I searched for the pressure at which the band gap of TiGeO3 (Amm2) is 2.077 eV, give or take 0.010 eV, using PBE in GPAW. The setup allows runs at 0, 4, 8 and 16 GPa, but not at any other setting.

I started at 8 GPa, which gave 1.863 eV.

The value was below the target, so I added a run at 0 GPa to see the direction. That gave 2.071 eV. With that, the target of 2.077 eV is met within the tolerance, and the search is done.